Our task is to find, among 10 crystals of space group P-3m1, a crystal whose shear modulus is 18.6 GPa, within 0.7 GPa. Each candidate is calculated in turn with rVV10, using the unnamed plane-wave code. Earlier calculations give the following values of mean nearest-neighbour distance for the candidates.

\begin{tabular}{lr}
\hline
candidate & mean nearest-neighbour distance (Å) \\
\hline
CdGe2I6 & 3.051 \\
In2GeBi2Te7 & 3.056 \\
Sc2Ge2Se5 & 2.756 \\
CdGe2Br6 & 2.851 \\
Hf3MoS8 & 2.539 \\
SbTe & 3.080 \\
ZrNb3S8 & 2.516 \\
Zr2Te3Se & 2.852 \\
WMoTe4 & 2.767 \\
CdGe2Cl6 & 2.706 \\
\hline
\end{tabular}

For crystals of space group P-3m1, earlier results suggest that mean nearest-neighbour distance and shear modulus mostly move in opposite directions. A candidate with a larger mean nearest-neighbour distance is therefore likely to have a lower shear modulus, and we choose accordingly. The first candidate is Hf3MoS8, and its shear modulus comes out as 27.5 GPa. The result is above the target. We therefore try WMoTe4, with a larger mean nearest-neighbour distance of 2.767 Å, and obtain 27.7 GPa. The value for WMoTe4 lies further from the target, which the rule of thumb did not predict. So the mean nearest-neighbour distance is not all that matters, and we go on. Since we are above the target, we choose a crystal with a larger mean nearest-neighbour distance. CdGe2I6, at 3.051 Å, gives 9.3 GPa. By a straight-line estimate, we want a mean nearest-neighbour distance of about 2.907 Å. The remaining candidate closest to this is Zr2Te3Se, at 2.852 Å, and it gives 18.8 GPa. That is close enough to the target of 18.6 GPa, so this crystal is our answer.